Which of these 11 crystals that contain arsenic reaches a bulk modulus of 92 GPa, to within 2 GPa? To find out, we run PBEsol calculations in VASP, one crystal after another. For reference, the candidates and their mean nearest-neighbour distances from earlier calculations are:

```
candidate    structure  mean nearest-neighbour distance (Å)
Ga3In2SbAs4      I-4m2                               2.5418
AlAs         NiAs type                               2.6236
BaNaAs           P-6m2                               3.0498
AlBAs2             R3m                               2.1799
Ga3As2P           Imm2                               2.3877
Cd2GeSnAsP3         P1                               2.4260
Li5TiAs2N       P4/mmm                               2.1945
Ga2AgAsSe2       I-4m2                               2.4712
Ga5As3P2            Cm                               2.3925
Mg6AsP3           R-3m                               2.5931
In5Sb3As2         Imm2                               2.6966
```

Previous results for crystals that contain arsenic show bulk modulus mostly decreasing as mean nearest-neighbour distance increases, so the candidates are chosen with that in mind.

Our first calculation is for BaNaAs, with a result of 31 GPa. The result is below the target. Next is Li5TiAs2N, whose mean nearest-neighbour distance is smaller at 2.1945 Å, and it comes out at 67 GPa. Below target. Going to a smaller mean nearest-neighbour distance, we calculate AlBAs2 (2.1799 Å) and get 90 GPa. Since the value is within the tolerance, this is the crystal the search was meant to find.